The aim is to set the pressure so that AlGa2AsN4 (P-4m2) reaches a change in volume per atom of -5.3 %, to within 0.2 %. Calculations with PET-OMat-S in UPET are used for this. Runs are only possible at 3, 6, 9 and 12 GPa.

The first run is at 12 GPa. It gives -7.0 %. Starting at an extreme setting gave a value that was too low. Only one direction is now open. The next run uses 6 GPa and returns -3.8 %. A linear estimate from the last two points puts the target near 8.8 GPa. We run at 9 GPa, the closest setting on offer, and get -5.4 %. This meets the target of -5.3 %. We stop here.